In this example, the strain along [1-100] under uniaxial stress is sought at which the density of GaAlN2 (P3m1) reaches 4.804 g/cm³, within 0.005 g/cm³. The question is answered by calculations with PET-MAD-S 1.6 in UPET 0.3.1. Runs are restricted to a fixed set of settings, namely -2, -1, 0, +1 and +2 %.

The search is started at 0 %, where 4.750 g/cm³ is obtained. So far the result is too low. It is known that stretching a crystal usually lowers its density. Accordingly, -2 % is tried next, and 4.801 g/cm³ is obtained. The result is close enough to the target, 4.804 g/cm³, and no further runs are needed. In total, two runs were made.